Calculations with HSE06@PBE in GPAW 26.7.0 are used to locate the biaxial strain in the (001) plane at which the band gap of MgGeN2 (Pna2_1) equals 4.514 eV to within 0.006 eV. Before the property calculations, each structure was relaxed with LDA. Runs are available only at -3, -2, -1 and 0 %.

Run 1 at -1 %: 4.448 eV. Since the result lies below the target and the direction of change is not yet known, a second run follows at -3 %: 4.525 eV. The results at -3 % and -1 % lie on either side of the target. The run at -2 % in between gives 4.495 eV. Neither -3 % nor -2 % gives a result within the tolerance, although the target of 4.514 eV falls between them. These are neighbouring settings, so no other choice remains. The closest result is 4.525 eV, for -3 %, and a straight line between the two points reaches the target at about -2.6 %.

The complete set of runs, in the order they were made, appears in the table below.

```
strain (%)  band gap (eV)
-1                  4.448
-3                  4.525
-2                  4.495
```